Search over biaxial strain in its plane for a chosen ionisation energy of Zr4Se3S5 (single layer)

At which biaxial strain in its plane does the ionisation energy of Zr4Se3S5 (single layer) come to 6.17 eV, within 0.01 eV? The search answers this with LDA calculations in GPAW. The structures used here come from an earlier relaxation with PBEsol. Calculations are available only at 0, +0.8, +1.6 and +3.2 %.

The starting point is 0 %. There the value is 6.11 eV.

The first run used an extreme setting. Its value was too low. Only settings on one side remain. The next run uses +0.8 %. It gives 6.17 eV.

This is within the tolerance. The search ends here.